At which share of Si replaced by Ge does the maximum zone-centre vibration frequency of Si (diamond) come to 362.59 cm⁻¹, within 10.00 cm⁻¹? This is determined by calculations with PET-OMat-S in UPET 0.3.1. No settings other than 0, 25, 62.5, 87.5 and 100 % can be run.

Run 1 at 100 %: 277.20 cm⁻¹. With 87.5 %, the next run gives 362.93 cm⁻¹. This follows from the first run, which used the outermost setting and returned a value that was too low, so only one side of the range was left to search. The search ends here, since the result is close enough to the target. Total: two runs.